### Step by step: matching a target band gap among crystals of space group P-4m2

We have 12 crystals of space group P-4m2, and we want to find one with a band gap of 2.000 eV, within 0.080 eV. The band gap is calculated with PBE0 in VASP 6.6.1, one candidate at a time. The atomic positions and cell shapes come from an earlier relaxation with PBE.

The table below lists the mean atomic mass of each candidate, which is already known:

\begin{tabular}{lr}
\hline
candidate & mean atomic mass (u) \\
\hline
ZrHfSe4 & 98 \\
Al2SbP & 52 \\
Pb2TeS & 144 \\
GaAlN2 & 31 \\
HgCdSe2 & 118 \\
GaInAs2 & 84 \\
SiSnC2 & 43 \\
Zr2NiPdSn2 & 97 \\
GaInP2 & 62 \\
GaInSb2 & 107 \\
MgZnTe2 & 86 \\
HgCdTe2 & 142 \\
\hline
\end{tabular}

Let us use what is already known about crystals of space group P-4m2. For these crystals, earlier results show that a higher mean atomic mass mostly comes with a smaller band gap, and this helps us decide which candidate to try. We start with Pb2TeS, whose band gap comes out as 1.285 eV. Too low. So the next pick has a lower mean atomic mass. HgCdSe2, with 118 u, gives 1.196 eV. This is further from the target than before, which the rule of thumb did not predict for HgCdSe2. Clearly, other things besides the mean atomic mass play a part. We keep searching. Since the value is too low, a crystal with a lower mean atomic mass is chosen next. This is Zr2NiPdSn2, with 97 u, and it gives 0.919 eV. With Zr2NiPdSn2, the value went the wrong way, even though the rule of thumb suggested otherwise. This shows that the mean atomic mass alone does not decide the result. The search goes on. Since the value is too low, a crystal with a lower mean atomic mass is chosen next. This is Al2SbP, with 52 u, and it gives 1.951 eV. That is within the tolerance, which means we have found the crystal we wanted.